The pressure at which Si3Sn (P3m1) reaches a target lattice parameter c

The question here is which pressure sets the lattice parameter c of Si3Sn (P3m1) to 26.6319 Å, within 0.0300 Å, and we answer it with PBEsol calculations in VASP 6.6.1. Only the settings 0, 1.5, 3 and 6 GPa are open to calculation.

We start at 6 GPa and obtain 26.2534 Å.

The value so far is too low. Since pressure usually shortens the lattice parameters, the next run moves to 1.5 GPa, which gives 26.6405 Å.

The result meets the target within the tolerance, and the search stops after two runs.